Among 11 crystals of space group P31m, the aim is a minimum direct gap of 1.920 eV within 0.080 eV. Candidates are calculated one after another with r2SCAN in VASP. With PBE, the crystal structures had been relaxed prior to the calculations reported here.

The following table lists the known mean atomic mass of every candidate.

| candidate | mean atomic mass (u) |
|---|---|
| Sc5AlN6 | 27.98 |
| Na2SO | 23.51 |
| AlIn5N6 | 57.09 |
| AlGa2In3N6 | 49.58 |
| AlB5N6 | 13.76 |
| Na2TeO | 47.39 |
| AlGa5N6 | 38.30 |
| Al2GaB3P3N3 | 24.25 |
| Si5PbC6 | 34.97 |
| Li3Al2GaO6 | 20.04 |
| Al6As3P2N | 38.55 |

Earlier results for crystals of space group P31m show that those with a higher mean atomic mass mostly have a smaller minimum direct gap. This guides the choice of candidates.

For Sc5AlN6, the first candidate, the result is 1.113 eV.

Since the result is too low, the next candidate has a lower mean atomic mass. Na2SO, with 23.51 u, gives 1.974 eV.

The target is met by Na2SO, at 1.974 eV.